Aim: find the biaxial strain in the (0001) plane at which MnSe (NiAs type) has a band gap of 1.00 eV, within 0.01 eV. Calculations with r2SCAN in VASP 6.6.1. Structures: relaxed with PBE before these calculations. Settings that can be run are limited to 0, +1, +2 and +3 %.

Starting at +2 %, the result is 1.19 eV.

With the value too high and only one run so far, the next run is at +3 %. It gives 1.27 eV.

A straight line through the last two runs reaches the target at about -0.4 %. Nearest available setting 0 %: 1.00 eV.

The target was 1.00 eV, and this result is within tolerance. Done.

All runs described above are listed below in the order they were made.

```
strain (%)  band gap (eV)
2                    1.19
3                    1.27
0                    1.00
```